The task is to find the thickness of a film with (110) faces at which Li2O (antifluorite) has an ionisation energy of 4.719 eV, within 0.008 eV, using PBE in VASP 6.6.1. The choice is limited to 4.9, 8.2, 11.5 and 14.7 Å, since runs are possible only there.

Starting at 14.7 Å, the value is 4.877 eV. At the first setting, which lies at one end of those available, the value is too high. It follows that the next candidate is 8.2 Å. This run gives 4.842 eV.

Continuing in the same direction, a run at 4.9 Å gives 4.717 eV. This is within the tolerance, so the search ends after three runs.